# How to tune the mean nearest-neighbour distance of In4As2PN (Pm) through the strain along [010] under uniaxial stress

At which strain along [010] under uniaxial stress does the mean nearest-neighbour distance of In4As2PN (Pm) reach 2.3815 Å? We allow a tolerance of 0.0006 Å and find the answer with PET-OMAD-S calculations in UPET. Before we look for an answer, keep in mind that calculations can only be run at a fixed set of settings, namely -2.4, -1.2, 0, +1.2 and +2.4 %.

The search starts at -2.4 %, where the result is 2.3775 Å. The value so far is too low. We know that stretching a crystal usually moves its atoms apart, so the next setting should lie on the side this points to. We try 0 %, which gives 2.3833 Å. A linear estimate from the last two runs puts the target at about -0.7 %. The nearest setting we can use is -1.2 %, which gives 2.3801 Å. Between -1.2 % and 0 % there is no further setting to try, and the target of 2.3815 Å falls between their results. Since neither lies within the tolerance, no setting matches. Of the two, -1.2 % comes closest, giving 2.3801 Å. Joining the two results by a straight line, we would reach the target at about -0.7 %.